## Tuning the mean nearest-neighbour distance of TiN (rock salt) by biaxial strain in the (110) plane

At which biaxial strain in the (110) plane does the mean nearest-neighbour distance of TiN (rock salt) reach 2.0947 Å, within 0.0020 Å? This is determined by calculations with PET-OMat-S in UPET. Calculations can be carried out at -1.5, -0.75, 0, +0.75 and +1.5 % and at no other settings.

A first run at 0 % gives 2.1270 Å. Because stretching a crystal usually moves its atoms apart, and the value obtained so far is too high, the search was moved to -0.75 %. This run gave 2.1111 Å. By a straight line through the two latest results, the target lies at about -1.52 %. The run at -1.5 %, nearest to it, gives 2.0952 Å. This falls within the tolerance, so no further settings were tried.